The target is a maximum zone-centre phonon frequency without LO shift of 210.7 cm⁻¹, with a tolerance of 20.0 cm⁻¹, and the candidates are 13 crystals of space group P3m1. Their maximum zone-centre phonon frequency without LO shift is calculated one by one with MACE-MPA-0+D3(BJ) in MACE 0.3.16.

The known values of the mean atomic mass for the candidates are collected in the following table.

| candidate | mean atomic mass (u) |
|---|---|
| GaTlSeS | 96.3 |
| La5AlO9 | 57.7 |
| Al4Se3S | 47.1 |
| HfSiC2 | 57.6 |
| YGaO3 | 41.3 |
| GaIn3Se2S2 | 79.5 |
| TiSn2Se3S3 | 68.7 |
| Mo4SeS7 | 57.3 |
| CdHgSeS | 106.0 |
| GaInS2 | 62.2 |
| HfSiGe2O8 | 40.0 |
| Zn2SbI | 94.9 |
| Sn5SeS9 | 64.1 |

Earlier results for crystals of space group P3m1 indicate that a higher mean atomic mass mostly goes together with a lower maximum zone-centre phonon frequency without LO shift. The choice of candidates was based on this.

For Al4Se3S, the first candidate, the maximum zone-centre phonon frequency without LO shift is 433.9 cm⁻¹.

The value exceeds the target, and the search therefore moves to a higher mean atomic mass. For Sn5SeS9, with a mean atomic mass of 64.1 u, the result is 350.7 cm⁻¹.

A linear estimate from the two most recent results places the target near a mean atomic mass of 92.7 u. Among the crystals left, Zn2SbI, with 94.9 u, is closest and yields 211.6 cm⁻¹.

Since this lies within the tolerance, the crystal in question is the one sought, and the search stops after three runs.